### Finding the strain along [1-100] under uniaxial stress at which Mo2SeS3 (P3m1) reaches a target transverse strain

Task: find the strain along [1-100] under uniaxial stress that gave Mo2SeS3 (P3m1) a transverse strain of -0.093 %, to within 0.020 %. The calculations were done with PBE+D3(BJ) in GPAW. Calculations were limited to the settings -1, -0.5, +0.5 and +1 %.

Starting at -0.5 %, we found 0.089 %. At this stage the value was too high. It is known that a crystal that is stretched in one direction usually shrinks across it. The search therefore continued with +1 %, and the result was -0.185 %.

Treating the last two results as lying on a straight line gave an estimate of about +0.50 %, so the next run was made at +0.5 %, yielding -0.093 %. The result was close enough to -0.093 %, within the tolerance, and the search stopped here.

Each of the runs above appears in the table below, listed in the order of calculation.

| strain (%) | transverse strain (%) |
|---|---|
| -0.5 | 0.089 |
| 1 | -0.185 |
| 0.5 | -0.093 |